The task is to find, among 10 crystals of space group I4_1/a that contain oxygen, one whose minimum direct gap is 2.414 eV, within 0.100 eV. I calculate candidates one by one with PW91 in SIESTA. Here is the mean nearest-neighbour distance for each candidate, as known from earlier calculations.

```
candidate  mean nearest-neighbour distance (Å)
HfSnO4                                   2.050
KClO4                                    1.714
ZrSiO4                                   1.754
Au2PbO4                                  2.135
ZrHfO4                                   2.075
KIO4                                     2.010
LuVO4                                    1.838
VInO4                                    1.831
SrAu2O4                                  2.127
HfSiO4                                   1.751
```

Among crystals of space group I4_1/a that contain oxygen, a larger mean nearest-neighbour distance mostly goes with a smaller minimum direct gap, according to earlier results. That guides which candidate I try. The first candidate is ZrSiO4, with a minimum direct gap of 4.185 eV. Too high, so I move to a larger mean nearest-neighbour distance. KIO4 has 2.010 Å and comes out at 1.848 eV. Since the result lies below the target, I pick LuVO4, whose mean nearest-neighbour distance is smaller at 1.838 Å. It gives 2.469 eV. This lies within the tolerance, so the search ends with this crystal after three runs.